### Which of the point defects in crystals that contain oxygen has the wanted maximum gap near the Fermi level

Among 10 point defects in crystals that contain oxygen, we look for one with a maximum gap near the Fermi level within 0.04 eV of 1.86 eV. Calculations with PBEsol+D3 in SIESTA are run for one candidate at a time.

From earlier calculations we know the change in volume per atom of each candidate. These values are collected below.

<table>
<tr><th>candidate</th><th>crystal structure</th><th>defect</th><th>change in volume (%)</th></tr>
<tr><td>MgZn4O5</td><td>I-4m2</td><td>25% Al</td><td>0.493</td></tr>
<tr><td>ZnO</td><td>wurtzite</td><td>5.56% N</td><td>-0.115</td></tr>
<tr><td>AlInCdO4</td><td>Imma</td><td>Sb-doped, cell of 28 atoms</td><td>1.230</td></tr>
<tr><td>Ba2PbO4</td><td>I4/mmm</td><td>5% Cl</td><td>5.235</td></tr>
<tr><td>Bi2SeO2</td><td>I4/mmm</td><td>10% Ga</td><td>-1.259</td></tr>
<tr><td>SiO2</td><td>I-42d</td><td>Ga-doped, +1% biaxial strain in the (001) plane, cell of 24 atoms</td><td>1.336</td></tr>
<tr><td>MgZnO2</td><td>Pmn2_1</td><td>25% Al, +2% biaxial strain in the (001) plane</td><td>0.917</td></tr>
<tr><td>LiO</td><td>P6_3/mmc</td><td>K-doped, cell of 32 atoms</td><td>10.427</td></tr>
<tr><td>Si2GeSnO8</td><td>Cmm2</td><td>12.5% H</td><td>4.258</td></tr>
<tr><td>SrCaAu4O8</td><td>I-4</td><td>12.5% Cl</td><td>7.136</td></tr>
</table>

In point defects in crystals that contain oxygen, as earlier results show, the maximum gap near the Fermi level is mostly larger where the change in volume per atom is larger. This points to which candidate to take.

We begin with SrCaAu4O8 with 12.5% Cl. Its maximum gap near the Fermi level comes out as 1.02 eV. The result is below the target. We therefore turn to a crystal with a larger change in volume per atom, namely K-doped LiO (10.427 %), and obtain 1.86 eV. This is the crystal we were looking for, so the search ends here.